At which biaxial strain in the (001) plane does the volume per atom of GeO2 (P4_2/mnm) come to 10.112 Å³, within 0.020 Å³? The question is addressed by calculations with PBE, carried out in SIESTA. Runs can be carried out at -1.6, -0.8, 0, +0.8 and +1.6 %, and at no other settings.

For the first run, at 0 %, the value obtained is 10.009 Å³. Given that stretching a crystal usually gives it more volume, and that the present value is too low, the setting +1.6 % follows. Its result is 10.238 Å³. A straight line through the last two runs reaches the target at about +0.72 %. The nearest available setting is +0.8 %, which gives 10.121 Å³. That value is acceptable, and the search is complete.